A minimum direct gap of 1.73 eV, to within 0.09 eV, is sought among 10 crystals that contain sulfur. Each candidate in turn is calculated with PBE0 in VASP 6.6.1. The geometries were taken from an earlier relaxation with PBE.

The mean atomic mass of each candidate is already known and is listed below.

| candidate | mean atomic mass (u) |
|---|---|
| TaPb2BiS6 (C2/m) | 100 |
| Al5AuS8 (F-43m) | 42 |
| Ba3ZnP2S (P4/mmm) | 82 |
| Mg4TeSe2S (P3m1) | 52 |
| Pb2TeS (P-4m2) | 144 |
| Ba3Sr3Ge2S2 (P-4m2) | 88 |
| Au4SeS (Amm2) | 150 |
| ZnS (wurtzite) | 49 |
| Zn4HgS5 (I-4m2) | 62 |
| Na2S (antifluorite) | 26 |

In earlier results for crystals that contain sulfur, a smaller minimum direct gap was mostly found where the mean atomic mass was higher. This relation, limited to crystals that contain sulfur, is used to select candidates.

The first calculation, for Al5AuS8, yields 2.80 eV. Too high, so the search moves to a higher mean atomic mass. Ba3ZnP2S, at 82 u, yields 2.17 eV. A linear estimate from the last two results places the target at a mean atomic mass of about 110 u. The nearest remaining candidate is TaPb2BiS6, at 100 u, which yields 1.90 eV. The value is too high. A crystal with a higher mean atomic mass is taken next, Pb2TeS (144 u), and gives 1.84 eV. Since the result exceeds the target, Au4SeS is chosen next for its higher mean atomic mass of 150 u. Its value is 1.71 eV. The crystal sought has therefore been found, after five runs.